Calculations with PBE+D3 in CP2K 2026.2 were used to determine at which biaxial strain in the (001) plane the mean nearest-neighbour distance of Al4Sb3P (Pmm2) came to 2.5495 Å, within 0.0020 Å. Runs could be performed only at -1, 0, +1 and +2 %.

At −1 %, the first run gave 2.5278 Å. The value so far was too low. Since stretching a crystal usually moves its atoms apart, the next run used +1 %, which gave 2.5454 Å.

The last step had gone the right way but not far enough, so the next run was made further on, at +2 %. It gave 2.5541 Å. No setting met the tolerance. The neighbouring settings +1 % and +2 % bracketed the target of 2.5495 Å, and the nearer result came from +1 %, at 2.5454 Å. Linear interpolation between them placed the target at about +1.5 %.